## Finding the pressure that gives MoSe2 (P6_3/mmc) a set volume per atom

We sought the pressure at which the volume per atom of MoSe2 (P6_3/mmc) reached 18.972 Å³ to within 0.060 Å³, using PBE+D3(BJ) calculations in GPAW. Runs were possible only at 0, 1, 2 and 4 GPa.

At 4 GPa, the first result was 18.501 Å³.

2 GPa came next and gave 19.004 Å³. It was chosen because the value had been too low and pressure lowers the volume per atom.

This met the target of 18.972 Å³ within the tolerance after two runs in total.

By interpolation, the setting for exactly 18.972 Å³ was about 2.13 GPa.